This entry records a search for the thickness of a film with (110) faces at which AlSb (zinc blende) has a band gap of 0.58 eV, to within 0.03 eV. All runs use LDA in GPAW. It should be recorded that runs were possible at 6.5, 10.8, 15.2 and 19.5 Å and at no other settings.

Starting at 15.2 Å, the calculation yielded 0.49 eV.

As the value is too low and the direction is not yet known, a second point was calculated at 10.8 Å. The result was 0.48 eV.

Since the previous step led away from the target, 19.5 Å was tried on the other side. The result was 0.59 eV.

The target is thus met within the tolerance, and the search concludes.